Here the task was to find, among 14 crystals that contain hafnium, a crystal with a maximum zone-centre phonon frequency without LO shift of 529 cm⁻¹ (tolerance 20 cm⁻¹). We worked through them one by one with rVV10 calculations in the unnamed plane-wave code.

Earlier calculations had already given us the volume per atom of all the candidates. They are listed here.

| candidate | volume per atom (Å³) |
|---|---|
| Hf2SeS3 (P3m1) | 23.5 |
| HfSiSnC (R3m) | 17.9 |
| HfTiO6 (Pm) | 11.1 |
| HfTiTe6 (Pm) | 29.4 |
| Hf3Te5Se (R3) | 30.6 |
| HfSnSe2S2 (P3m1) | 24.8 |
| Hf3SeS5 (R3) | 23.3 |
| HfTiS6 (Pm) | 20.1 |
| HfPtS4 (P2/m) | 21.1 |
| Hf3TiS8 (P-3m1) | 22.0 |
| Hf3TaSe6S2 (P2/m) | 24.2 |
| HfS2 (Fd-3m) | 23.2 |
| Hf3SnS8 (P-3m1) | 23.0 |
| HfTiSe6 (Pm) | 23.1 |

For crystals that contain hafnium, earlier results suggested that when the volume per atom was larger, the maximum zone-centre phonon frequency without LO shift was mostly lower. That steered the choice. We picked Hf3SeS5 to start with, and it came out at 312 cm⁻¹. Since the result was below the target, we moved to a smaller volume per atom and took HfSiSnC (17.9 Å³), which gave 700 cm⁻¹. We drew a straight line through the last two points, which hit the target at a volume per atom of about 20.3 Å³. The closest remaining candidate was HfTiS6 (20.1 Å³), and it came out at 534 cm⁻¹. So this was the crystal we had been looking for.